Which of 15 films with (0001) faces has a work function of 4.667 eV, within a tolerance of 0.080 eV? To answer this, the work function is computed for each candidate in turn with r2SCAN in the unnamed plane-wave code. Previous calculations have established the mean nearest-neighbour distance of each candidate, and these values are summarized in the table.

\begin{tabular}{lrrr}
\hline
candidate & crystal structure & film & mean nearest-neighbour distance (Å) \\
\hline
Ag(0001) & P6\_3/mmc & 11.8 Å & 2.89 \\
TaGe2(0001) & P6\_222 & 4.5 Å & 2.63 \\
PaPt3(0001) & P6\_3/mmc & 7.5 Å & 2.84 \\
Ru3Mo(0001) & P6\_3/mmc & 10.7 Å & 2.59 \\
BaMo3Se3(0001) & P6\_3/m & 11.2 Å & 2.70 \\
Hf5Sn6Pb4(0001) & – & 13 Å, Pb at the surface & 2.95 \\
ThCd3(0001) & P6\_3/mmc & 9.8 Å & 3.06 \\
Mg2PtSn(0001) & P6\_3/mmc & 16.9 Å & 2.72 \\
LiAg3(0001) & P6\_3/mmc & 11.7 Å & 2.82 \\
Co3Rh2(0001) & – & 10 Å, Rh at the surface & 2.45 \\
Zr3C2(0001) & R-3c & 10.7 Å & 2.26 \\
ZrFe6Ge4(0001) & R-3m & 6.6 Å & 2.58 \\
Ni(0001) & R-3m & 12.0 Å & 2.45 \\
Te(0001) & P3\_221 & 13.9 Å & 2.74 \\
Cu(0001) & hcp & 6.2 Å & 2.51 \\
\hline
\end{tabular}

In films with (0001) faces, a larger mean nearest-neighbour distance has usually been associated with a smaller work function. This observation, limited to films with (0001) faces, guides the order in which candidates are examined. Starting with Co3Rh2(0001), the calculated work function amounts to 5.055 eV. The value lies above the target. The next candidate is therefore ZrFe6Ge4(0001), with a larger mean nearest-neighbour distance of 2.58 Å, and its calculation yields 5.111 eV. The calculation for ZrFe6Ge4(0001) departs from the target rather than approaching it. This indicates that other factors besides the mean nearest-neighbour distance play a part. The search goes on. As the result is too high, Mg2PtSn(0001) is chosen next, its mean nearest-neighbour distance of 2.72 Å being larger. It produces 2.613 eV. Joining the last two results by a straight line indicates a mean nearest-neighbour distance of roughly 2.60 Å for the target. The nearest remaining candidate is Ru3Mo(0001) (2.59 Å), which gives 4.612 eV. This crystal is therefore the one sought, and the search concludes.